# Pressure and the volume per atom of AlAs (zinc blende)

Using PET-MAD-S 1.6+D3(BJ) in UPET 0.3.1, I searched for the pressure at which AlAs (zinc blende) has a volume per atom of 21.030 Å³, within 0.080 Å³. Calculations are possible at 0, 2, 4 and 6 GPa only, and at no other setting.

A first calculation at 0 GPa gives 22.584 Å³. So far the value is too high. Since pressure lowers the volume per atom, I moved to 2 GPa, which gives 21.984 Å³.

The linear estimate from the last two runs is about 5.2 GPa. I used 6 GPa, the nearest setting available, and it gives 20.995 Å³. With this result the search is finished, after three runs in total.